We search 11 crystals that contain copper for a density of 6.6 g/cm³, allowing a tolerance of 0.2 g/cm³. Each candidate is treated individually with GPAW at the PBE level.

The following table gives the known mean atomic mass for all candidates.

```
candidate	mean atomic mass (u)
BaCuP (P6_3/mmc)	77
InCuTe2 (P-4m2)	108
Al2Cu3Ag3 (Pmm2)	71
Cu3AgRu2S6 (C2/m)	58
AlGaCu (Fmmm)	53
InCu2Ag (F-43m)	87
CoCuAg2 (P-6m2)	85
CuAu3Sn2Sb2 (P2/m)	142
GaCuS2 (P3m1)	49
CoCu2 (I4/mmm)	62
Cu2PdRh3 (P-62m)	90
```

As earlier results for crystals that contain copper show, candidates whose mean atomic mass is higher usually have a density that is higher as well. The search is steered by this trend.

1. For the first candidate, Cu3AgRu2S6, the calculation yields 4.8 g/cm³.
2. With the result too low, BaCuP is selected for its higher mean atomic mass (77 u). Its calculated value is 5.4 g/cm³.
3. A linear estimate places the target at a mean atomic mass of about 115 u. Among the candidates still available, InCuTe2 (108 u) lies nearest and returns 5.8 g/cm³.
4. This result is too low, so a crystal with a higher mean atomic mass is chosen next: CuAu3Sn2Sb2, with a mean atomic mass of 142 u. It gives 10.2 g/cm³.

The search ends without a crystal meeting the target of 6.6 g/cm³. Given the computed values and the selection rule, a suitable crystal should have a mean atomic mass in the range 108 u to 142 u, yet no untried candidate lies in that range. The nearest value, 5.8 g/cm³, was obtained for InCuTe2.